The aim is to find the share of O replaced by S that gives Li3AlGa2O6 (C2/m) a lattice parameter a of 5.0165 Å, to within 0.0500 Å. Runs with SevenNet-0 in SevenNet 0.13.0 settle the question. Runs are available only at the following settings: 0, 16.7, 83.3 and 100 %.

The first run, at 100 %, gives 6.1530 Å.

Since the first value, taken at one end of the available settings, was too high, the remaining candidates all lie on a single side. Next comes 83.3 %, and it gives 5.9960 Å.

Going the same way a bit further, the run at 0 % gives 5.0474 Å.

The result lies within the tolerance, and the search is finished.